Looking through crystals that contain indium for the band gap we are after

Here is the question. Which of these 11 crystals that contain indium has a band gap of 1.54 eV, within 0.07 eV? We calculate the band gap one candidate at a time, with PBE0 in PySCF. The structures were relaxed beforehand. That was done with LDA. Before any run, we have the mean atomic mass of each candidate. It is listed below.

```
candidate         mean atomic mass (u)
AlIn3As4 (Cm)                    83.89
GaIn3SbP3 (R3m)                  78.61
GaIn3As4 (P-43m)                 89.23
In3BN4 (P3m1)                    51.41
InAs (wurtzite)                  94.87
Sc2AlInN4 (Pmm2)                 35.97
In4SbP3 (P-43m)                  84.25
GaInAs2 (P-4m2)                  83.60
In2AsP (Pmn2_1)                  83.88
In3AsP2 (P3m1)                   80.22
ScInN2 (Pmmn)                    46.95
```

Earlier results give us a hint for crystals that contain indium. Those with a higher mean atomic mass mostly have a smaller band gap. We let this guide the choice. First up is In3BN4, which gives 1.94 eV. That is too high. So we want a crystal whose mean atomic mass is higher. We take GaIn3SbP3, with a mean atomic mass of 78.61 u. It gives 1.53 eV. That is close enough to the target. This crystal is the one, and it took two runs to find.